Question: at which biaxial strain in the (100) plane does the in-plane stress of SiO2 (rutile) reach 5.956 GPa, within 0.600 GPa? Calculations with PBEsol in VASP are used to answer it. Runs are available only at -1, -0.5, +0.5 and +1 %.

First, at -0.5 %: -2.836 GPa. The value so far is too low. Since more stretching needs more tensile stress, the next run moves to +0.5 %, which gives 2.879 GPa. On a linear estimate the target lies at about +1.04 %. Running at the nearest available setting, +1 %, yields 5.776 GPa. The result meets the target (5.956 GPa) within tolerance. Search complete.